For AlN (wurtzite), we look for the strain along [11-20] under uniaxial stress that gives a minimum direct gap of 5.710 eV (within 0.008 eV). Calculations with HSE06 in VASP will tell us. The crystal structures were relaxed beforehand, with PBEsol. Keep in mind that we cannot pick any setting we like. Runs exist for -2.25, -1.5, -0.75 and 0 % and nothing else.

We start at -0.75 %. The result is 5.596 eV. The value is below the target. With a single point we cannot yet see the direction. We try -2.25 %. The result is 5.706 eV. This is close enough to the target of 5.710 eV. We stop here.